To find the strain along [110] under uniaxial stress at which the volume per atom of Ba2ZrTiO6 (Fm-3m) comes to 13.242 Å³ (within 0.005 Å³), I did a series of LDA calculations with VASP 6.6.1. Runs are possible at -1.5, -1, -0.5 and 0 % and at no setting in between.

The first run, at 0 %, gave 13.306 Å³. With the current value too high, and given that stretching a crystal usually gives it more volume, the sensible next step was -0.5 %. It produced 13.273 Å³. A linear estimate from the last two runs gives about -0.97 %. Running at -1 %, the nearest setting available, gave 13.240 Å³. That meets the target: at -1 %, the value is 13.240 Å³. It took three runs.